# Searching among crystals that contain silicon for a chosen minimum direct gap

Task: among 10 crystals that contain silicon, locate one whose minimum direct gap lies within 0.2 eV of 5.8 eV. Each candidate gets its own PBE calculation in VASP. We take structures that were relaxed beforehand with r2SCAN, not with the method of these calculations.

We already have the mean atomic mass of each candidate, listed here:

```
candidate  structure  mean atomic mass (u)
ZnSiN2          R-3m                    30
LuYSi2O7          C2                    39
SiGeO4          Fmmm                    27
SiGe5          I-4m2                    65
Si5Ge           Imm2                    36
SiO2          P6_422                    20
SiGe2           C2/m                    58
SiC           P6_3mc                    20
SiSn        wurtzite                    73
Si3GeO8           C2                    24
```

Among crystals that contain silicon, a higher mean atomic mass mostly goes with a smaller minimum direct gap, according to earlier results. The search uses this to pick candidates. First candidate: SiGe2. Its minimum direct gap comes out at 1.1 eV. The result lies below the target. Next is SiO2, whose mean atomic mass is lower (20 u), and it yields 5.9 eV. We stop at SiO2, whose value of 5.9 eV meets the target. The search takes two runs.